The aim is to find which of 14 crystals of space group P-6 has a bulk modulus of 36 GPa, within 9 GPa. The bulk modulus is calculated for one candidate at a time with PET-MAD-S 1.6 in UPET 0.3.1.

For each candidate, the mean nearest-neighbour distance has been determined in earlier calculations:

| candidate | mean nearest-neighbour distance (Å) |
|---|---|
| Ta5VN6 | 2.06 |
| Ca6Ag6SbAsP4 | 2.80 |
| Ca3Ag3BiP2 | 2.83 |
| La2Br3Cl3 | 3.02 |
| Ca3Ag3SbP2 | 2.81 |
| TaMoC2 | 2.11 |
| Ge3Sn3N8 | 1.90 |
| Hf3Rh3Si2Ge | 2.57 |
| TaVC2 | 2.09 |
| Ge3Sn3P2N6 | 1.97 |
| Zr3V2Ru3Si | 2.59 |
| Pd6SiGe2 | 2.50 |
| Ge3Sn3P5N3 | 2.14 |
| Ca3Ag3AsP2 | 2.78 |

The choice was guided by a trend found in earlier results for crystals of space group P-6: where the mean nearest-neighbour distance is larger, the bulk modulus is mostly lower.

For the first candidate, Hf3Rh3Si2Ge, the bulk modulus comes out as 174 GPa. To lower the result, a candidate with a larger mean nearest-neighbour distance is selected: La2Br3Cl3 (3.02 Å), giving 33 GPa. As the result lies within the tolerance, the search ended with this crystal.